Which of 8 crystals that contain sulfur has an effective electron mass of 0.188 mₑ, within 0.005 mₑ? We calculate the effective electron mass for one candidate at a time, with GLLB-SC in GPAW. PBEsol provides the relaxed structures. The calculations here start from them.

We already know the minimum direct gap of every candidate from earlier calculations. Here they are.

```
candidate   structure  minimum direct gap (eV)
Zn3Se2S          P3m1                     2.54
ZnCd2SeS2        P3m1                     1.65
Mg6TeSeS4          R3                     5.14
Ge5Te2Se2S         Cm                     0.56
Zn2CdS3          P3m1                     2.85
MgZnSeS          Pmm2                     3.75
Zn5HgTe5S          Cm                     1.11
Mg3Te2S          P3m1                     3.65
```

Among crystals that contain sulfur, a larger minimum direct gap mostly goes with a larger effective electron mass, as earlier results show. This guides our next pick.

The first candidate is Mg3Te2S. Its effective electron mass comes out as 0.274 mₑ.

Above the target. Next comes ZnCd2SeS2, with a smaller minimum direct gap of 1.65 eV. It gives 0.154 mₑ.

A straight line through the two latest results points to a minimum direct gap near 2.22 eV. The remaining candidate closest to this is Zn3Se2S (2.54 eV). The calculation yields 0.152 mₑ.

Here the guide does not hold. Zn3Se2S moves away from the target, so the minimum direct gap is not the whole story. We go on. We need a higher value, so we move to a larger minimum direct gap. Zn2CdS3 has 2.85 eV and gives 0.189 mₑ.

This crystal fits the target of 0.188 mₑ. We end the search here.